Among 11 crystals with the zinc-blende structure, we seek one with a band gap of 1.51 eV within 0.06 eV. The calculations use revTPSS as implemented in VASP 6.6.1, one candidate at a time. We used structures relaxed previously with PBE.

We list the candidates together with their known mean atomic masses.

| candidate | mean atomic mass (u) |
|---|---|
| SiGe | 50.36 |
| InAs | 94.87 |
| GaN | 41.87 |
| SiSn | 73.40 |
| BN | 12.41 |
| InN | 64.41 |
| AlAs | 50.95 |
| SiC | 20.05 |
| InBi | 161.90 |
| InSb | 118.29 |
| HfC | 95.25 |

The choice of candidates follows a trend in earlier results for crystals with the zinc-blende structure. There, a higher mean atomic mass mostly comes with a smaller band gap.

We start with HfC, which gives 0.27 eV. This falls short of the target. The next candidate has a lower mean atomic mass. We choose AlAs, with 50.95 u, which yields 1.52 eV. This crystal is therefore the one sought, and the search ends.